## A target elastic constant C44 among crystals that contain manganese

The aim is to find which of 12 crystals that contain manganese has an elastic constant C44 of 47.9 GPa, within 4.0 GPa. The elastic constant C44 is calculated for one candidate at a time with r2SCAN in VASP.

Values of volume per atom from earlier calculations are collected for all candidates in the following table.

```
candidate   structure  volume per atom (Å³)
MnPt           P4/mmm                 15.01
MnS              R-3m                 17.23
MnCo2Ge       Heusler                 11.50
MnCo2Si       Heusler                 10.89
Ba2MnWO6        Fm-3m                 13.85
MnPt        CsCl type                 15.08
MnNi2Si       Heusler                 11.36
Mn3Si      Cu3Au type                 12.58
Mn3Sn      Cu3Au type                 16.68
HfMnIrGe        F-43m                 14.58
MnS         rock salt                 17.80
MnAu2Sn       Heusler                 18.67
```

The next candidate was chosen using a trend from earlier results for crystals that contain manganese: a larger volume per atom mostly goes with a lower elastic constant C44. The first calculation, for Ba2MnWO6, gives 79.8 GPa. Too high, so a crystal with a larger volume per atom is tried: MnPt (CsCl type), at 15.08 Å³, which gives 103.5 GPa. MnPt (CsCl type) moves the result away from the target instead of closer, so other factors besides the volume per atom matter. The search goes on. Since the value is too high, the next candidate is MnAu2Sn, with a larger volume per atom of 18.67 Å³. Its result is 24.1 GPa. A straight line through the last two results suggests a volume per atom near 17.59 Å³. Of those remaining, MnS (rock salt) (17.80 Å³) is closest, and it gives 48.0 GPa. The result matches the target of 47.9 GPa within the tolerance, so this crystal is the one sought.